Which biaxial strain in the (0001) plane gives Si3Ge7 (R3m) the mean nearest-neighbour distance we want?

Using PET-MAD-S 1.6 in UPET, I look for the biaxial strain in the (0001) plane at which the mean nearest-neighbour distance of Si3Ge7 (R3m) equals 2.406 Å, within 0.003 Å. You can choose among -3, -1.5, 0, +1.5 and +3 %, since these are the settings at which runs can be done.

My first run, at 0 %, gives 2.413 Å. The current result is too high. I use the fact that stretching a crystal usually moves its atoms apart to choose the side, and run −3 %. The result is 2.380 Å.

Since −3 % and 0 % bracket the target, my next run is at −1.5 %, in between. It yields 2.397 Å. I have to stop without a setting that fits. −1.5 % and 0 % sit next to each other and bracket 2.406 Å, but each result is outside the tolerance. Of the two, 0 % comes closest at 2.413 Å. On a straight line between them, the target would be met at about −0.7 %.